### AlIn2Cu3O6 (C2/m): the biaxial strain in the (001) plane that gives a chosen minimum direct gap

For AlIn2Cu3O6 (C2/m), the biaxial strain in the (001) plane is sought at which the minimum direct gap equals 1.067 eV to within 0.010 eV. The runs use PBEsol in VASP. Calculations can be done at 0, +1, +2 and +3 % and at no other setting.

The search begins at 0 %, with a result of 1.262 eV. A value that is too high at the outermost setting leaves a single direction open. The search therefore continues with +2 % and obtains 1.137 eV.

A straight line through the last two runs reaches the target at about +3.1 %. The nearest setting available is +3 %, which gives 1.068 eV. With this value the target of 1.067 eV is met, and no further run is needed.

The following table gives each of these runs in order of execution.

| strain (%) | minimum direct gap (eV) |
|---|---|
| 0 | 1.262 |
| 2 | 1.137 |
| 3 | 1.068 |